Hf3Ni2Si3 (Cmcm): biaxial strain in the (010) plane required for a given density

Task: find the biaxial strain in the (010) plane at which Hf3Ni2Si3 (Cmcm) has a density of 9.955 g/cm³ (tolerance 0.006 g/cm³). Method: SevenNet-0, in SevenNet 0.13.0. Given: calculations can be carried out at -0.8, 0, +0.8 and +1.6 % and at no intermediate or further setting.

At 0 %, the first run gives 9.996 g/cm³. Result so far: too high. Known relation: stretching a crystal usually lowers its density. Next setting accordingly: +0.8 %. Value: 9.957 g/cm³. That meets the target of 9.955 g/cm³ within the tolerance, so no further run is needed.